The goal is to find, among 8 crystals of space group Immm, one with an effective hole mass of 0.414 mₑ to within 0.060 mₑ. We compute the effective hole mass candidate by candidate, using mBJ in VASP 6.6.1. One thing to keep in mind is that the structures were relaxed beforehand with a different method, r2SCAN.

So we start from what earlier calculations give for the band gap of each candidate:

```
candidate    band gap (eV)
Sc2AlN3                1.5
Ta3NbAl4O16            2.9
Y2AlN3                 1.5
Li9Sb2As               1.4
AlIn2N3                1.9
ZrGe2O6                2.3
SiSn3O8                3.3
TaNb3Al4O16            2.5
```

Because earlier results for crystals of space group Immm show a larger band gap mostly paired with a larger effective hole mass, the band gap guides which candidate to try.

We start with ZrGe2O6, whose effective hole mass comes out as 1.621 mₑ. The value is too high. A crystal with a smaller band gap is taken next, Li9Sb2As (1.4 eV), and gives 0.373 mₑ. Here we have it: this crystal is the one we wanted.